## Finding the biaxial strain in the (100) plane that gives MnCoNiPd (Pmm2) a chosen maximum atomic spin moment

For MnCoNiPd (Pmm2), the maximum atomic spin moment should reach 3.308 μB, within 0.004 μB. The task is to find the biaxial strain in the (100) plane at which this happens. Each run is a PBEsol calculation in the unnamed code. The set of possible settings is 0, +0.75, +1.5 and +2.25 %, and no others can be run.

I started at 0 %. This gives 3.224 μB. The first result, taken at the outermost setting, was under the target. The search can only move one way from there, so +0.75 % followed, giving 3.253 μB. The last two runs define a straight line. This line reaches the target at roughly +2.17 %. The run at the nearest setting, +2.25 %, gives 3.306 μB. This value is close enough to 3.308 μB. No further runs are needed.